For GaIn7Sb7As (R3m), we look for the strain along [0001] under uniaxial stress at which the density comes to 5.32 g/cm³, within 0.01 g/cm³. Each run is a calculation with PBE in Quantum ESPRESSO. Calculations are available only at the following settings: -2.4, -1.2, 0, +1.2 and +2.4 %.

We start at +2.4 % and obtain 5.28 g/cm³. The value so far is too low. Since stretching a crystal usually lowers its density, the next setting should lie on the side this indicates, so we try +1.2 %. It gives 5.32 g/cm³. That is close enough to 5.32 g/cm³, and the search stops after two runs.